The runs below seek the biaxial strain in the (001) plane at which Hf6TaNbC8 (C2/m) has a density of 12.640 g/cm³, within 0.030 g/cm³. All of them were carried out with SevenNet-0 in SevenNet. Because runs are possible only at -4.5, -3, -1.5 and 0 %, any setting outside this list lies beyond what the data set can address.

At 0 %, the starting point, the calculation yields 12.230 g/cm³. The value so far was too low, and since stretching a crystal usually lowers its density, the search moved to -1.5 %, which gave 12.438 g/cm³.

According to a linear estimate based on the last two runs, the target is reached at about -3.0 %. The nearest available setting is -3 %, where the result is 12.659 g/cm³. As this lies within the tolerance of the target, the search ended at this point.